We look for the pressure at which CuPd (CsCl type) has a mean nearest-neighbour distance of 2.56 Å. A deviation of up to 0.01 Å is accepted. The calculations use r2SCAN in the unnamed plane-wave code. The available settings are limited to 0, 5, 10 and 20 GPa.

A first calculation at 0 GPa yields 2.58 Å. The last value was too high. It is known that pressure usually brings the atoms closer together. We therefore try 10 GPa. With this setting the result is 2.54 Å. Drawing a straight line through the last two results gives about 5.0 GPa for the target. The nearest setting available is 5 GPa. It yields 2.56 Å. With 2.56 Å at 5 GPa, the target is met. The search took three runs.